# Screening crystals of two elements by linear thermal expansion coefficient at 300 K

This search looks for a crystal among 16 crystals of two elements whose linear thermal expansion coefficient at 300 K comes to 11.4 ×10⁻⁶/K, to within 0.8 ×10⁻⁶/K. Each is calculated in turn with PBEsol in VASP 6.6.1.

For each candidate, Debye temperature is already known from earlier calculations:

| candidate | structure | elastic Debye temperature (K) |
|---|---|---|
| AlAg | R-3m | 318 |
| PbBr2 | Pnma | 112 |
| YAu2 | I4/mmm | 220 |
| CaZn5 | P6/mmm | 359 |
| TiFe | CsCl type | 550 |
| CaHg2 | P6/mmm | 165 |
| GaPt3 | I4/mcm | 272 |
| VMo | CsCl type | 414 |
| CaGa | Cmcm | 310 |
| ZrC | rock salt | 711 |
| Ta2Be | I4/mcm | 386 |
| PtSn | NiAs type | 236 |
| InNi | P6/mmm | 336 |
| PtGe | Pnma | 282 |
| ZnPt | P4/mmm | 304 |
| PtW | Pmma | 377 |

For crystals of two elements, a higher Debye temperature has mostly gone with a smaller linear thermal expansion coefficient at 300 K in earlier results. That trend steers the selection.

First candidate: PbBr2. Linear thermal expansion coefficient at 300 K: 27.0 ×10⁻⁶/K. This is too high, so a crystal with a higher Debye temperature comes next: VMo, whose Debye temperature is 414 K. It gives 6.1 ×10⁻⁶/K. Straight-line estimate for Debye temperature: 337 K. Of the remaining crystals, InNi (336 K) comes closest. Result 11.4 ×10⁻⁶/K. The result is close enough to 11.4 ×10⁻⁶/K, so this crystal is the one. Search finished.